This workflow searches 9 crystals of three elements for a density of 5.2 g/cm³, accepting results within 0.2 g/cm³. Each candidate is calculated in turn with PET-OMat-S in UPET.

The candidates, with their known values of mean atomic mass, are as follows.

```
candidate	structure	mean atomic mass (u)
Ga3In2Sb5	R3m	104.76
Rh4SiAs	R-3m	85.77
NiSiC	half-Heusler	32.93
Si5Ge3C4	P3m1	33.86
K2LiAs	Cmcm	40.01
Sn2Pb3S5	C2/m	101.93
Be3CoO4	I-42m	18.75
Ti2Al3Ag3	Pm	62.54
Co3Ni2Cu3	P-6m2	60.60
```

The search draws on a trend seen in earlier results for crystals of three elements, where a higher mean atomic mass mostly comes with a higher density.

First, Rh4SiAs is calculated, giving 9.4 g/cm³.

Since the value is too high, NiSiC is tried next because of its lower mean atomic mass of 32.93 u. Its result is 5.0 g/cm³.

This is the crystal the search was looking for, so it ends here.